The question is which pressure gives Sn3Te2Se (I4/mmm) a density of 6.416 g/cm³, within 0.030 g/cm³. It is answered by calculations with SevenNet-0, carried out in SevenNet 0.13.0. Calculations are available only at the following settings: 0, 1, 2, 3 and 4 GPa.

A first calculation at 0 GPa gives 6.096 g/cm³.

The next run uses 1 GPa and gives 6.259 g/cm³. This choice follows from the value so far being too low, since pressure raises the density.

A straight line through the last two runs reaches the target at about 2.0 GPa. The nearest available setting is 2 GPa, which gives 6.410 g/cm³.

The result agrees with the target of 6.416 g/cm³ within the tolerance, so the search stops here.